**PtBi2 (P31m): biaxial strain in the (0001) plane required for a target density**

Question: at which biaxial strain in the (0001) plane does the density of PtBi2 (P31m) reach 12.66 g/cm³, within 0.02 g/cm³? Answered by calculations with PBE in VASP 6.6.1. The calculations can be done at -3, -2, -1 and 0 % and at no other settings.

Run 1, at 0 %, gives 12.52 g/cm³. With the value too low, −2 % is taken next, since stretching a crystal usually lowers its density. Obtained: 12.69 g/cm³. Since the target falls between the results at −2 % and 0 %, the next run is at −1 %. It gives 12.61 g/cm³. The target 12.66 g/cm³ falls between the results of the neighbouring settings −2 % and −1 %. Neither is within tolerance. Best available: −2 %, 12.69 g/cm³. By linear interpolation the target would be reached near −1.6 %.